### SrTiO3 (I4/mcm): strain along [001] under uniaxial stress required for a target mean nearest-neighbour distance

The strain along [001] under uniaxial stress is sought at which SrTiO3 (I4/mcm) has a mean nearest-neighbour distance of 2.1122 Å, within 0.0004 Å, using calculations with PET-OMat-S in UPET. No settings other than -1, 0, +1 and +2 % were accessible to the calculations.

Starting at +1 %, the result is 2.1138 Å. The value so far is too high. Since stretching a crystal usually moves its atoms apart, the next setting is −1 %, which gives 2.1074 Å. The target lies between the results at −1 % and +1 %, so the next run is at 0 %, between them. It gives 2.1122 Å. The search thus ends after three runs, the target of 2.1122 Å being met within the tolerance.

All runs are collected in the table below, in chronological order.

| strain (%) | mean nearest-neighbour distance (Å) |
|---|---|
| 1 | 2.1138 |
| −1 | 2.1074 |
| 0 | 2.1122 |